One at a time, 15 crystals that contain lanthanum are calculated with PBE in SIESTA 5.4.2 until one reaches a density of 5.7 g/cm³, within 0.2 g/cm³.

For guidance, the mean atomic mass of each candidate is given here.

\begin{tabular}{lr}
\hline
candidate & mean atomic mass (u) \\
\hline
La2PdSi6 (Amm2) & 61 \\
La2ZnNiSb4 (P-4m2) & 111 \\
LaYNb2O8 (C2) & 45 \\
KLaCrO4 (I4mm) & 42 \\
LaNiBN (P4/nmm) & 56 \\
La2CdS4 (I-42d) & 74 \\
LaAl2N3 (P-3m1) & 39 \\
La2LuYO6 (P3m1) & 64 \\
LaAg (CsCl type) & 123 \\
LaInSb (I4\_1md) & 125 \\
La2AsN (P4/mmm) & 92 \\
LaYO3 (P2\_1/m) & 55 \\
LaCdCuAu (F-43m) & 128 \\
LaBiO3 (R3c) & 79 \\
LaIr3SiGe (P6\_3/mmc) & 136 \\
\hline
\end{tabular}

For crystals that contain lanthanum, earlier results show mean atomic mass and density mostly rising together. A higher mean atomic mass therefore points to a higher density.

The first candidate is LaBiO3, with a density of 7.4 g/cm³. The value exceeds the target, which points to a lower mean atomic mass. LaYO3, with 55 u, gives 6.0 g/cm³. Linear estimate: a mean atomic mass of about 50 u. Nearest remaining candidate: LaYNb2O8, at 45 u, giving 5.6 g/cm³. This crystal fits the target, and no further candidates are needed.